### A search over the biaxial strain in the (001) plane for a desired volume per atom in CdCu2GeSe4 (I-42m)

Calculations with PET-OMAD-S in UPET 0.3.1 are used to find the biaxial strain in the (001) plane at which the volume per atom of CdCu2GeSe4 (I-42m) matches 22.023 Å³, with a tolerance of 0.030 Å³. Runs were possible at -3.6, -2.4, -1.2 and 0 % only, and the discussion below is confined to these settings.

Beginning at 0 %, the first run returns 22.604 Å³. At -1.2 %, the calculation gives 22.434 Å³. This setting was selected because the preceding value was too high and because stretching a crystal usually gives it more volume. From the last two runs, a linear estimate gives about -4.1 %. Of the available settings, -3.6 % lies closest, and it yields 22.038 Å³. The result agrees with the target of 22.023 Å³ to within the tolerance, so no further runs are required.